## Which of the crystals of space group P2 has the wanted density of states near the Fermi level

We seek, among 9 crystals of space group P2, one with a density of states near the Fermi level of 0.30 states/eV per atom (tolerance 0.01 states/eV per atom). Candidates are calculated one by one with PBEsol in GPAW 26.7.0. Earlier calculations give the volume per atom of each candidate, listed below.

| candidate | volume per atom (Å³) |
|---|---|
| Ti2Al5Pt | 15.6 |
| GeSn3Pb4 | 36.0 |
| Si4GeSn3 | 25.3 |
| ZrVMoSi6 | 14.0 |
| ZrHfMoSi6 | 15.1 |
| Sr2Al5Ga3 | 21.4 |
| HfTiTaSi6 | 14.7 |
| TiTaVSi6 | 13.6 |
| ZrTiWSi6 | 14.4 |

Among crystals of space group P2, a larger volume per atom has mostly gone with a lower density of states near the Fermi level in earlier results, and we use this to choose.

Candidate 1 is ZrHfMoSi6, with a density of states near the Fermi level of 0.25 states/eV per atom.

Too low, so TiTaVSi6 is tried next, with its smaller volume per atom of 13.6 Å³. Result: 0.30 states/eV per atom.

That matches the target within the tolerance, and the search is complete after two runs.